## Finding a crystal with a chosen volume per atom among crystals of two elements

A volume per atom of 23.4 Å³, to within 0.5 Å³, is sought among 11 crystals of two elements. Each candidate in turn is calculated with PBE0 in VASP. The search is guided by the mean atomic mass, known for all candidates and given below.

| candidate | mean atomic mass (u) |
|---|---|
| CdTe (zinc blende) | 120.00 |
| HfB (rock salt) | 94.65 |
| BN (zinc blende) | 12.41 |
| CdSe (rock salt) | 95.69 |
| PtSe (rock salt) | 137.03 |
| HfS2 (CdI2 type) | 80.87 |
| InSb3 (Fm-3m) | 120.03 |
| SnO (rock salt) | 67.35 |
| PbS (WC type) | 119.63 |
| SrO (P6_3/mmc) | 51.81 |
| NaCl (I4/mmm) | 29.22 |

For crystals of two elements, previous results indicate that the mean atomic mass and the volume per atom tend to rise together, a higher mean atomic mass mostly accompanying a larger volume per atom. The next candidate is chosen with this in mind. Beginning with SrO, the result is 20.3 Å³. The value is too low. A crystal with a higher mean atomic mass is taken next, SnO (67.35 u), and gives 16.3 Å³. The value for SnO departs from the target, contrary to expectation from its mean atomic mass. Other factors play a part, and the search proceeds. Since the result falls short of the target, CdSe is chosen next for its higher mean atomic mass of 95.69 u. Its value is 23.1 Å³. The crystal sought has therefore been found, after three runs.